To find the pressure at which C (diamond) has a volume per atom of 5.55 Å³ (within 0.01 Å³), I did a series of non-SCC DFTB runs with DFTB+. I should mention that I'm limited to 0, 4, 8 and 12 GPa, and runs at any other setting aren't possible.

I started at 0 GPa, which gave 5.68 Å³. So far the value had come out too high. As pressure lowers the volume per atom, the sensible next step was 8 GPa, and that run gave 5.59 Å³. Going by a straight line through the two most recent runs, the target should lie near 11.6 GPa. I used the nearest available setting, 12 GPa, which gave 5.55 Å³. That falls within the tolerance, so no further runs were needed.